**Finding the biaxial strain in the (001) plane that gives IrO2 (rutile) a chosen phonon-limited resistivity at 300 K**

The task is to find the biaxial strain in the (001) plane at which IrO2 (rutile) has a phonon-limited resistivity at 300 K of 7.51 μΩ cm, to within 0.10 μΩ cm. The calculations use PBEsol in the unnamed code. Only the following settings are available for runs: -2.4, -1.2, 0, +1.2 and +2.4 %.

A first calculation at 0 % yields 7.98 μΩ cm.

The value is above the target. With only one run we do not yet know the direction, so we try -2.4 % and obtain 7.17 μΩ cm.

Drawing a straight line through the last two results, we expect the target near -1.4 %. We run at -1.2 %, the closest setting available, and obtain 7.50 μΩ cm.

This is within the tolerance, so -1.2 % is our answer, with a value of 7.50 μΩ cm after three runs.